## Finding the pressure at which AlS (P6_3/mmc) reached the band gap we wanted

The question was at which pressure the band gap of AlS (P6_3/mmc) would reach 1.340 eV, within 0.030 eV, and we answered it with r2SCAN+rVV10 calculations in the unnamed plane-wave code. Only the settings 0, 1.5, 3 and 6 GPa are admissible for the calculations.

We started at 0 GPa and got 1.854 eV. That first run, at the outermost setting, gave a value that was too high. Nothing lay past it, so we went the other way to 1.5 GPa, and the result was 1.680 eV. Joining the last two results with a straight line pointed to about 4.4 GPa for the target. The run at 3 GPa, the nearest available setting, gave 1.558 eV. Going by a straight line through the two latest results, the target sat at roughly 5.7 GPa. The closest setting on offer was 6 GPa, which came out at 1.344 eV. This result was close enough to the target of 1.340 eV, and the search ended after four runs.